This section determines the biaxial strain in the (010) plane at which the mean nearest-neighbour distance of ZnCdSeS (Pmm2) equals 2.438 Å to within 0.002 Å, using PBEsol calculations in GPAW 26.7.0. Runs can be performed at -1, 0, +1 and +2 % and at no other settings.

The first run, at 0 %, gives 2.417 Å. The current value is too low. It is known that stretching a crystal usually moves its atoms apart. The search therefore moves to +2 %, which yields 2.439 Å. Since this is within the tolerance, the search terminates here, having required two runs.